We have been determining, by calculation with PBEsol in GPAW, which strain along [001] under uniaxial stress gives K2Te (antifluorite) a mean nearest-neighbour distance of 3.4933 Å to within 0.0008 Å. The calculations could only be carried out at -1, 0, +1 and +2 %, so the answer has to be read from these settings.

Our starting point was +2 %, where the calculation gave 3.5041 Å.

The value obtained so far was too high, and since stretching a crystal usually moves its atoms apart, the search moved to 0 %, which gave 3.4937 Å. That is close enough to the target of 3.4933 Å, and no further runs were needed.